## A crystal with a specified shortest interatomic distance from among crystals that contain aluminium

To find a crystal among 12 crystals that contain aluminium with a shortest interatomic distance of 1.906 Å (within 0.040 Å), candidates were calculated one after another at the PBEsol level using the unnamed plane-wave code. The mean atomic mass of each candidate, which was already known, is listed in the following table.

| candidate | structure | mean atomic mass (u) |
|---|---|---|
| MgAl2H8 | P-3m1 | 8 |
| Al2Pt | Fm-3m | 83 |
| AlN | P6_3/mmc | 20 |
| Ti4AlN3 | P6_3/mmc | 33 |
| Ti3Al | P6_3/mmc | 43 |
| Ru2AlC | P6_3/mmc | 60 |
| AlAs | zinc blende | 51 |
| AlNi3 | Cu3Au type | 51 |
| AlN | rock salt | 20 |
| Al5W | P6_322 | 53 |
| LuAlO3 | P6_3/mmc | 50 |
| LaAlO3 | R-3c | 43 |

The choice among the candidates is guided by earlier results for crystals that contain aluminium, in which a higher mean atomic mass mostly came with a larger shortest interatomic distance.

The search starts with AlAs, which yields a shortest interatomic distance of 2.457 Å.

Being too high, this led us to a candidate with a lower mean atomic mass, namely AlN (P6_3/mmc) (20 u), for which the calculation gives 1.906 Å.

Since this lies within the tolerance, this crystal is the one that was looked for, and two runs were needed in all.